**Searching crystals of four elements for a set formation energy**

The task was to find, among 10 crystals of four elements, one whose formation energy was -0.842 eV/atom within 0.100 eV/atom. Candidates were calculated one at a time with r2SCAN in VASP.

The table below lists the mean nearest-neighbour distance of each candidate from earlier calculations.

| candidate | structure | mean nearest-neighbour distance (Å) |
|---|---|---|
| InAgAu2Sn4 | P2/m | 2.8328 |
| LiTl2SbI6 | Fm-3m | 3.1580 |
| KScZr2O6 | Pmm2 | 2.0985 |
| Sn2Pb3Se4S | R3m | 3.0099 |
| SrLuFe2O5 | P4/mmm | 2.0895 |
| LaYSc2O6 | P-3m1 | 2.1184 |
| Zn2BeTeS2 | Imm2 | 2.3128 |
| GaInAu2O4 | C2/m | 2.0432 |
| Sc3AlB2N6 | Cm | 1.7231 |
| V2W2Si5Ge3 | Pm | 2.5635 |

Among crystals of four elements, earlier results had shown that the formation energy was mostly higher where the mean nearest-neighbour distance was larger. We used this to pick candidates.

The first candidate was Sn2Pb3Se4S, with a formation energy of -0.565 eV/atom. The result was above the target, so InAgAu2Sn4 came next, at a smaller mean nearest-neighbour distance of 2.8328 Å. It gave -0.013 eV/atom. The step to InAgAu2Sn4 led away from the target, against expectation, so the mean nearest-neighbour distance did not tell the whole story. The search continued. Since the result was too high, we chose V2W2Si5Ge3, with a smaller mean nearest-neighbour distance of 2.5635 Å. It gave -0.200 eV/atom. To bring the value down, we picked Zn2BeTeS2, with a smaller mean nearest-neighbour distance of 2.3128 Å, and obtained -0.792 eV/atom. That matched the target of -0.842 eV/atom, so the search stopped after four runs.